The goal is a mean nearest-neighbour distance of 2.6692 Å, within 0.0300 Å. The candidates are 11 crystals of space group Fmm2. We compute them one by one using MACE-MPA-0 in MACE. Before any run, we have the mean atomic mass of each candidate. It is listed below.

| candidate | mean atomic mass (u) |
|---|---|
| Si2GeSn2C3 | 50.28 |
| Si3GeO8 | 23.74 |
| TaNb7N8 | 58.96 |
| Fe3Ni4Ir2 | 87.42 |
| Ta2W2CN3 | 97.95 |
| Ti3TaZn2Si2 | 63.94 |
| NbWMo3 | 112.92 |
| W3SiGe5 | 104.75 |
| SiSn3 | 96.05 |
| Al3InNi2 | 52.19 |
| Nb4C3N | 52.71 |

For crystals of space group Fmm2, a higher mean atomic mass mostly goes with a larger mean nearest-neighbour distance. That is what earlier results show. So it guides which candidate we pick.

The first candidate is NbWMo3. Its mean nearest-neighbour distance comes out at 2.7242 Å.

That is too high. So we want a crystal whose mean atomic mass is lower. We take W3SiGe5, with a mean atomic mass of 104.75 u. It gives 2.6520 Å.

This is close enough to 2.6692 Å. So this crystal is the one we wanted.